To identify which of 10 crystals of space group I4/mmm that contain palladium had a c-axis phonon-limited resistivity at 300 K of 15 μΩ cm within 1 μΩ cm, the candidates were calculated individually with r2SCAN in the unnamed code.

The following table records the Fermi velocity of the candidates, taken from calculations made earlier.

```json
[
  {"candidate": "Cu2Pd", "mean Fermi velocity (×10⁵ m/s)": 9.1},
  {"candidate": "PdPt3", "mean Fermi velocity (×10⁵ m/s)": 3.2},
  {"candidate": "Cu3Pd", "mean Fermi velocity (×10⁵ m/s)": 8.3},
  {"candidate": "Au3Pd", "mean Fermi velocity (×10⁵ m/s)": 9.9},
  {"candidate": "InCuPd2", "mean Fermi velocity (×10⁵ m/s)": 10.7},
  {"candidate": "PdPt2", "mean Fermi velocity (×10⁵ m/s)": 3.4},
  {"candidate": "Pd3Pt", "mean Fermi velocity (×10⁵ m/s)": 2.7},
  {"candidate": "AuPd3", "mean Fermi velocity (×10⁵ m/s)": 2.4},
  {"candidate": "Ag3Pd", "mean Fermi velocity (×10⁵ m/s)": 11.1},
  {"candidate": "CuPd2", "mean Fermi velocity (×10⁵ m/s)": 3.4}
]
```

Among crystals of space group I4/mmm that contain palladium, a higher Fermi velocity had been found mostly to go with a lower c-axis phonon-limited resistivity at 300 K in earlier results. The search made use of this trend.

Au3Pd was calculated first, and its c-axis phonon-limited resistivity at 300 K was found to be 2 μΩ cm. As the value fell short of the target, the next candidate was Pd3Pt, whose Fermi velocity was lower at 2.7 ×10⁵ m/s. The result was 15 μΩ cm. This crystal matched the target of 15 μΩ cm, and the search ended after two runs.